Which of 10 crystals of space group C2/m that contain fluorine has a band gap of 7.502 eV, within 0.200 eV? We calculated the band gap with HSE06 in VASP 6.6.1, one candidate at a time. These calculations were performed on structures relaxed earlier with PBEsol.

The mean atomic mass of each candidate is already known and is listed below.

| candidate | mean atomic mass (u) |
|---|---|
| Mg3HgF8 | 35 |
| Cd2HgF6 | 60 |
| Pb2OF5 | 66 |
| Ge2OF5 | 32 |
| InCuF4 | 42 |
| Sn2OF5 | 44 |
| Mg3ZnF8 | 24 |
| Ti2Ag5F13 | 44 |
| Mg3CdF8 | 28 |
| Ti4Pb2O9F2 | 46 |

Among crystals of space group C2/m that contain fluorine, a higher mean atomic mass has mostly been found together with a smaller band gap in earlier results, and the selection of candidates was guided accordingly. We began with InCuF4, for which the band gap is 0.790 eV. As the result falls short of the target, we turned to a crystal with a lower mean atomic mass, namely Mg3ZnF8 (24 u), which yields 8.258 eV. Fitting a straight line to the last two points, the target corresponds to a mean atomic mass near 26 u. Mg3CdF8, at 28 u, is the nearest candidate left and yields 7.546 eV. The result for Mg3CdF8, 7.546 eV, lies within the tolerance, and the search ends after three runs.